Candidates are taken from 13 crystals that contain nitrogen and calculated one by one with VASP at the PBE level, until one has an elastic constant C11 within 20 GPa of 138 GPa.

The table lists the volume per atom of every candidate, taken from earlier calculations.

<table>
<tr><th>candidate</th><th>structure</th><th>volume per atom (Å³)</th></tr>
<tr><td>Ga3InN4</td><td>Pm-3m</td><td>10.7</td></tr>
<tr><td>YN</td><td>rock salt</td><td>14.7</td></tr>
<tr><td>YAl4N5</td><td>I4/m</td><td>9.9</td></tr>
<tr><td>InAlN2</td><td>P4/mmm</td><td>11.0</td></tr>
<tr><td>AlGaIn2N4</td><td>P-42m</td><td>13.5</td></tr>
<tr><td>SrCuN</td><td>P6_3/mmc</td><td>15.7</td></tr>
<tr><td>YSc2GaN4</td><td>P4/mmm</td><td>12.1</td></tr>
<tr><td>ScAl5N6</td><td>R3</td><td>11.2</td></tr>
<tr><td>TaN</td><td>P-62m</td><td>11.5</td></tr>
<tr><td>Ga3AsPN</td><td>P3m1</td><td>18.7</td></tr>
<tr><td>ZrHf3N4</td><td>Pm-3m</td><td>11.8</td></tr>
<tr><td>YScInN3</td><td>P3m1</td><td>13.1</td></tr>
<tr><td>YInN2</td><td>P-4m2</td><td>17.2</td></tr>
</table>

The choice of the next candidate follows a trend seen in earlier results for crystals that contain nitrogen: a larger volume per atom mostly comes with a lower elastic constant C11.

Ga3InN4 is calculated first. Result: 278 GPa.

Since the value is above the target, AlGaIn2N4 is chosen for its larger volume per atom (13.5 Å³). Result: 206 GPa.

A straight line through the last two results puts the target at a volume per atom of about 16.1 Å³. Of the candidates left, SrCuN comes nearest, at 15.7 Å³, and it gives 143 GPa.

This crystal fits the search, which ends after three runs.